### Finding a target volume per atom among crystals that contain tin

We look among 9 crystals that contain tin for one with a volume per atom of 21.17 Å³, within 0.80 Å³. The volume per atom is calculated with PBEsol in Quantum ESPRESSO 7.5, one candidate after another.

The mean atomic mass of each candidate is already known and is listed in the table below.

| candidate | structure | mean atomic mass (u) |
|---|---|---|
| InCuSn2O6 | R3 | 51.18 |
| Ge2SnPb | Pmn2_1 | 117.79 |
| NiSn | CsCl type | 88.70 |
| Cs2BaSnI6 | P4/m | 128.33 |
| K2SnPbF6 | P4/mmm | 51.81 |
| Ca3SnSe | Pm-3m | 63.58 |
| Ag3Au3Sn2 | R3m | 143.99 |
| WSi2SnO8 | I-4m2 | 40.56 |
| Mg4SiSnO8 | F-43m | 26.57 |

For crystals that contain tin, earlier results indicate that the volume per atom is mostly larger where the mean atomic mass is higher. The choice of candidates follows this trend. The first candidate is WSi2SnO8. Its volume per atom is 10.79 Å³. Too low. Following the rule of thumb, we move to a higher mean atomic mass and calculate Ca3SnSe (63.58 u), which gives 31.28 Å³. A straight line through the last two results puts the target at a mean atomic mass of about 52.22 u. Of the candidates left, K2SnPbF6 comes nearest, at 51.81 u, and it gives 20.88 Å³. With this value inside the tolerance, the search is complete after three runs, and this crystal is the one sought.